This section describes a search: at which biaxial strain in the (100) plane does the density of states near the Fermi level of GaFe2N3 (Imm2) come to 0.534 states/eV per atom, within 0.005 states/eV per atom? The calculations were done with r2SCAN, using VASP. Structural relaxation was done beforehand with PBE. We can run the calculation at -1.2, 0, +1.2 and +2.4 %, and at no other setting.

We start at +1.2 % and obtain 0.498 states/eV per atom. The value is below the target. With only one point we cannot tell the direction, so we try 0 % next and get 0.460 states/eV per atom. A straight line through the last two runs reaches the target at about +2.3 %. The nearest available setting is +2.4 %, which gives 0.536 states/eV per atom. This meets the target of 0.534 states/eV per atom within the tolerance, so no further runs are needed.